Finding a suitable elastic constant C13 among crystals of three elements

The question addressed here is which of 12 crystals of three elements reaches an elastic constant C13 of 112.11 GPa, allowing a deviation of 4.00 GPa. Candidates were calculated singly with PET-OMAD-S in UPET 0.3.1.

For each candidate, the mean nearest-neighbour distance has already been calculated. These values are collected below.

| candidate | structure | mean nearest-neighbour distance (Å) |
|---|---|---|
| Al3P3N8 | R-3m | 1.75 |
| HfMoN | P3m1 | 2.15 |
| GaInSb2 | I-42d | 2.69 |
| GaBAs2 | P3m1 | 2.20 |
| Ca2PBr | R-3m | 2.89 |
| ZnAl4Pd | I422 | 2.60 |
| Ga2In5P7 | R3m | 2.47 |
| Pt2NCl | P-4m2 | 2.12 |
| LaYS3 | P3m1 | 2.78 |
| Zr4AlGe | P-6m2 | 2.82 |
| Zn4Te3Se | R3m | 2.56 |
| TiZnO3 | R-3 | 1.90 |

In earlier results for crystals of three elements, crystals with a larger mean nearest-neighbour distance have mostly shown a lower elastic constant C13. This observation is used to choose among the candidates. A first calculation on Zr4AlGe yields 46.78 GPa. To raise the result, a candidate with a smaller mean nearest-neighbour distance is needed. GaBAs2, at 2.20 Å, gives 40.73 GPa. Contrary to the rule of thumb, the result for GaBAs2 moved away from the target, so the mean nearest-neighbour distance is evidently not the only factor. The search continues. The next candidate is TiZnO3, selected for its smaller mean nearest-neighbour distance of 1.90 Å, since the previous value was too low. Its result is 114.47 GPa. This crystal meets the target within the tolerance and is the one sought.